Task: find the biaxial strain in the (100) plane at which the density of Bi2SeO2 (I4/mmm) reaches 9.30 g/cm³, within 0.02 g/cm³. Calculations with PBEsol in the unnamed plane-wave code. Runs are available only at 0, +1, +2 and +3 %.

Run 1, at 0 %: 9.64 g/cm³.

+2 % was chosen next because stretching a crystal usually lowers its density and the value so far is too high. It gives 9.40 g/cm³.

Estimate by straight line: +2.8 %. Next run at +3 %: 9.29 g/cm³.

The result is close enough to 9.30 g/cm³. Search ends.

Run list, in order of execution:

| strain (%) | density (g/cm³) |
|---|---|
| 0 | 9.64 |
| 2 | 9.40 |
| 3 | 9.29 |